Search over pressure for a target density in LiZnP (half-Heusler)

The question is at which pressure the density of LiZnP (half-Heusler) reaches 4.084 g/cm³, within 0.020 g/cm³. Calculations with PBEsol+D3(BJ) in GPAW answer it. Runs are available only at 0, 4, 8 and 12 GPa.

Starting at 12 GPa, the calculation gives 4.396 g/cm³. So far the result is too high. Because pressure raises the density, the search moved to 8 GPa. That run gave 4.250 g/cm³.

A linear estimate from the last two runs puts the target near 3.5 GPa. The closest setting is 4 GPa, which gives 4.088 g/cm³. The search finished after three runs. The last result is within the tolerance.